# Looking through crystals that contain gallium for the right bulk modulus

The task is to pick out, from 11 crystals that contain gallium, one with a bulk modulus of 150.78 GPa within 6.00 GPa. The candidates are calculated singly with MACE-MPA-0+D3(BJ) in MACE 0.3.16.

We already have the volume per atom for all candidates from earlier work, as follows.

<table>
<tr><th>candidate</th><th>volume per atom (Å³)</th></tr>
<tr><td>GaIn5N6 (P3m1)</td><td>15.1</td></tr>
<tr><td>Ga9In3TeSe2S9 (P31m)</td><td>24.5</td></tr>
<tr><td>Al6Ga2Te3Se5 (Pm)</td><td>26.6</td></tr>
<tr><td>GaBiO3 (R32)</td><td>13.1</td></tr>
<tr><td>Al3Ga3Sb2As3P (P31m)</td><td>24.1</td></tr>
<tr><td>AlGa3In2As6 (C222)</td><td>24.8</td></tr>
<tr><td>Li3AlGa2O6 (C2/m)</td><td>8.6</td></tr>
<tr><td>Al4GaInN6 (P3m1)</td><td>11.4</td></tr>
<tr><td>GaAlSb2 (Cm)</td><td>28.8</td></tr>
<tr><td>ScGaO3 (R3c)</td><td>10.7</td></tr>
<tr><td>GaAlAs2 (Pmn2_1)</td><td>22.8</td></tr>
</table>

Among crystals that contain gallium, a larger volume per atom has mostly gone with a lower bulk modulus in earlier results, so that is our guide here.

We began with Al3Ga3Sb2As3P, whose bulk modulus comes out at 75.33 GPa.

The value is too low, so we went for GaBiO3, which has a smaller volume per atom of 13.1 Å³. It gives 148.28 GPa.

That matches the target of 150.78 GPa, so this crystal is our answer and the search is done.